Which of 13 crystals of space group C2/m that contain tungsten has a formation energy of -0.21 eV/atom, within 0.03 eV/atom? We calculate the formation energy with PBEsol in GPAW 26.7.0, one candidate at a time. Earlier calculations give us a starting point: the volume per atom of each candidate, shown in the table below.

```
candidate  volume per atom (Å³)
TiTa2W2C5                 10.47
ZrW5N6                    10.69
VW3Si8                    13.23
Re2W5                     15.39
LaAgW2O8                  13.60
Ag3W5                     16.00
W2Mo5                     15.42
TaWC2                     10.63
W2Mo3                     15.46
W2Si3Ge                   13.79
W6Mo                      15.65
TaAl6W                    15.29
ZrHf2WC4                  11.73
```

For crystals of space group C2/m that contain tungsten, earlier results point to a simple trend: the volume per atom and the formation energy tend to rise together, so a larger volume per atom mostly means a higher formation energy. That trend guides our choice. Our first calculation is for ZrHf2WC4, with a result of -0.75 eV/atom. The value lies below the target, so we turn to VW3Si8, whose volume per atom of 13.23 Å³ is larger. It comes out at -0.47 eV/atom. The result is below the target. We therefore move to a larger volume per atom and try W2Si3Ge (13.79 Å³), which gives -0.32 eV/atom. We are too low, which points to a crystal with a larger volume per atom. With 15.39 Å³, Re2W5 fits, and it gives 0.08 eV/atom. The result is above the target. We therefore move to a smaller volume per atom and try TaAl6W (15.29 Å³), which gives -0.21 eV/atom. So this crystal is the one we were searching for, and we can stop here.